This search determined the pressure at which the volume per atom of HfNb3N4 (R-3m) equalled 10.614 Å³ within 0.010 Å³, using PBEsol in Quantum ESPRESSO. Calculations could be carried out only at 0, 2, 4, 6 and 8 GPa.

At 0 GPa, the starting point, the result was 10.702 Å³. The result up to this point was too high. Because pressure lowers the volume per atom, the setting was changed to 4 GPa. This gave 10.573 Å³. The straight line through the two most recent results crossed the target near 2.7 GPa. At 2 GPa, the nearest available setting, the result was 10.636 Å³. No setting met the tolerance. The target of 10.614 Å³ fell between the results for the neighbouring settings 2 GPa and 4 GPa, yet both missed it. 2 GPa came closest, at 10.636 Å³. Linear interpolation between the two placed the target at about 2.7 GPa.